**Mean nearest-neighbour distance of Al (hcp) as a function of thickness of a film with (11-20) faces**

For Al (hcp), the thickness of a film with (11-20) faces is sought that gives a mean nearest-neighbour distance of 2.7358 Å to within 0.0020 Å. Each setting is evaluated with PET-OMAD-S in UPET 0.3.1. Calculations are available only at 4.3, 10, 15.8 and 21.5 Å, so the question can be answered only for these settings.

The search begins at 10 Å, where the result is 2.7540 Å. The value is too high. Since one run alone does not indicate the direction, a second calculation follows at 15.8 Å, yielding 2.7692 Å. Reversing direction after the wrong step, the next run is made at 4.3 Å and yields 2.7371 Å. With this value inside the tolerance, no further runs are needed.